# Target band gap for WMoSe3S (P2_1/m): search over pressure

The pressure is sought at which WMoSe3S (P2_1/m) has a band gap of 0.944 eV, to within 0.005 eV. The band gap is calculated with MS2 using GPAW. Structural relaxation preceded these calculations and was carried out with r2SCAN+D3(BJ). Runs can be performed at 0, 0.5, 1 and 1.5 GPa, and at no other setting.

The search starts at 0 GPa, with a result of 0.982 eV. The first run used the extreme setting at one end of the available range, and its value was already too high. Only settings on one side of it could therefore bring the value down, and the next run used 1 GPa, which gave 0.906 eV. A linear estimate based on the last two runs points to about 0.50 GPa, and the nearest available setting, 0.5 GPa, yields 0.942 eV. This is within the tolerance, and the search was stopped after three runs.

The runs described above are given in the table below in chronological order.

```
pressure (GPa)  band gap (eV)
0                       0.982
1                       0.906
0.5                     0.942
```